To find the biaxial strain in the (001) plane at which the effective electron mass of GeSnSeS (Pm) comes to 0.221 mₑ within 0.003 mₑ, we ran PBEsol calculations in GPAW. We did not relax the structures again. They had been relaxed earlier with rev-vdW-DF2. The possible settings were -2, -1, 0, +1 and +2 %, and runs were restricted to these.

At 0 %, the first calculation gave 0.315 mₑ. Because the value was too high and one run gave no direction, we made a second run at -2 %. It came out at 0.214 mₑ. With the target between the runs at -2 % and 0 %, we chose -1 % from the range between them. The result was 0.222 mₑ. It lay within the tolerance, and the search stopped there. Between the runs, interpolation placed exactly 0.221 mₑ at about -1.12 %.

All runs described above are listed below in the order in which they were made.

| strain (%) | electron mass (mₑ) |
|---|---|
| 0 | 0.315 |
| -2 | 0.214 |
| -1 | 0.222 |